Target: a lattice parameter c of 10.782 Å (tolerance 0.010 Å) for Na2Li2TeSe3 (P3m1), adjusted through the pressure. Method: r2SCAN, VASP. Calculations are available only at 0, 0.5, 1 and 1.5 GPa.

The search starts at 0 GPa, with a result of 10.813 Å. The value obtained so far is too high, and pressure usually shortens the lattice parameters. The search therefore moved to 1 GPa, where the result is 10.699 Å. A straight line through the last two runs reaches the target at about 0.27 GPa. The nearest available setting is 0.5 GPa, which gives 10.755 Å. Between the adjacent settings 0 GPa and 0.5 GPa the result passes the target of 10.782 Å, but at neither setting is it within the tolerance. The best available setting is 0.5 GPa (10.755 Å). Interpolating linearly gives approximately 0.27 GPa.

The runs are collected below in the order in which they were made.

| pressure (GPa) | c (Å) |
|---|---|
| 0 | 10.813 |
| 1 | 10.699 |
| 0.5 | 10.755 |